### Targeting a given band gap within crystals that contain chlorine

Which of 11 crystals that contain chlorine reaches a band gap of 4.36 eV, to within 0.20 eV? Candidates are calculated in turn with HSE06 in VASP 6.6.1. Structural relaxation preceded these calculations and used PBE. Each candidate comes with a known mean atomic mass, listed here.

```
candidate,structure,mean atomic mass (u)
Cs2ReCl6,Fm-3m,73.86
Ag4BrCl3,Pm-3m,77.22
Na2Li4CdCl8,I4/mmm,31.32
Ag4Br3Cl,Pm-3m,88.33
K3BrCl2,P-6m2,44.68
Li5Br4Cl,I4/mmm,38.98
Na3I2Cl,P-3m1,59.70
Sr2Pb2Bi2AsCl3,Cm,118.89
KCl,rock salt,37.27
Au2BrCl,P3m1,127.32
Na2ClF,P4/mmm,25.11
```

Among crystals that contain chlorine, a higher mean atomic mass mostly goes with a smaller band gap, according to earlier results. The search uses this trend to pick the next candidate. The first candidate is KCl, with a band gap of 6.41 eV. With the result above the target, the search moves to a higher mean atomic mass and takes Cs2ReCl6 (73.86 u), which gives 3.04 eV. A straight line through the last two results puts the target at a mean atomic mass of about 59.53 u. Of the remaining candidates, Na3I2Cl comes nearest with 59.70 u and gives 4.34 eV. The target of 4.36 eV is met by Na3I2Cl, at 4.34 eV, after three runs.